Here the pressure is varied until the calculated lattice parameter c of Zn4CdTe5 (I-4m2) lies within 0.0500 Å of 30.4930 Å. All runs use PBE+D4 in CP2K. The available settings are 0, 2, 4 and 6 GPa, and runs at any other setting are not possible.

The first run, at 0 GPa, gives 31.1736 Å. It is known that pressure usually shortens the lattice parameters. With the value so far too high, the workflow continues on the side this indicates and calculates 2 GPa, which yields 30.7923 Å.

Following a straight line through the previous two runs, the target should lie near 3.6 GPa. The nearest setting that can be used is 4 GPa, and it yields 30.4677 Å. The result is within the tolerance, so the workflow accepts it and stops the search.